For NbCu3Se4 (P-43m), the biaxial strain in the (001) plane is sought at which the density comes to 6.113 g/cm³, within 0.020 g/cm³. Each run is a calculation with PBEsol in VASP. The set of settings at which calculations were possible is limited to -4.5, -3, -1.5 and 0 %.

A first run is made at 0 %, giving 5.686 g/cm³. Given that the present result is too low, and given that stretching a crystal usually lowers its density, the appropriate next setting is -1.5 %. It gives 5.826 g/cm³. A linear estimate from the last two runs places the target near -4.6 %. The closest setting that can be used is -4.5 %, and there the value is 6.113 g/cm³. The calculation at -4.5 %, giving 6.113 g/cm³, meets the target, and no further runs are required.